Among 11 crystals of four elements, we looked for one with a band gap of 5.997 eV, within 0.200 eV. The band gap was calculated with HSE06 in the unnamed code, candidate by candidate.

The mean atomic mass did not need calculating. It was known for all candidates, as follows.

| candidate | structure | mean atomic mass (u) |
|---|---|---|
| BaTi2PbO6 | Pmm2 | 54 |
| GaIn2AsP2 | Cm | 73 |
| Na2BiSbO4 | C2 | 55 |
| Ca2Ti2S5O | Fmm2 | 35 |
| SnPb4TeSe4 | R3m | 139 |
| ScInB2O6 | R-3 | 28 |
| TiNbAl12W2 | Pmmm | 52 |
| Mg2ZnCdO4 | P3m1 | 36 |
| BaSrTi2O6 | R3m | 42 |
| TaMoSi2Ge2 | Amm2 | 80 |
| AlInAsP | P3m1 | 62 |

Earlier results for crystals of four elements showed a pattern. Those with a higher mean atomic mass mostly had a smaller band gap. This guided the choice. We started with Mg2ZnCdO4. It gave 2.284 eV. Too low. The next candidate needed a lower mean atomic mass. ScInB2O6 had 28 u and gave 5.981 eV. That result lay within the tolerance. This was the crystal looked for, found after two runs.